Which pressure brings the Fermi velocity of Ag (P6_3/mmc) to 13.661 ×10⁵ m/s, within 0.009 ×10⁵ m/s? Calculations with PBEsol, carried out in VASP, settle this. Only the settings 0, 2.5, 5 and 7.5 GPa can be computed.

Starting at 0 GPa, we obtain 13.531 ×10⁵ m/s. The opening run sat at one end of the range of settings. Its value is too low. This leaves only the settings on one side. The search continues with 5 GPa, which yields 13.636 ×10⁵ m/s. The target is still ahead. The next setting, 7.5 GPa, gives 13.681 ×10⁵ m/s. The settings 5 GPa and 7.5 GPa are neighbours in the list of those available. The target of 13.661 ×10⁵ m/s lies between their results. Neither result falls within the tolerance. The closer of the two is 7.5 GPa, with 13.681 ×10⁵ m/s. A straight line between the two results reaches the target at about 6.4 GPa.